I ask at which share of Sn replaced by Zr the density of SnS2 (CdI2 type) reaches 4.22 g/cm³, within 0.03 g/cm³, and answer it with r2SCAN+D3(BJ) calculations in VASP. Only the settings 0, 25, 50, 75 and 100 % are open to calculation.

The first run, at 0 %, gives 4.41 g/cm³.

The first run used a setting at one end of the available range, and its result was too high. Only the settings on one side of it are left, so I run 25 % next. It gives 4.23 g/cm³.

This result lies close enough to 4.22 g/cm³, and the search ends after two runs.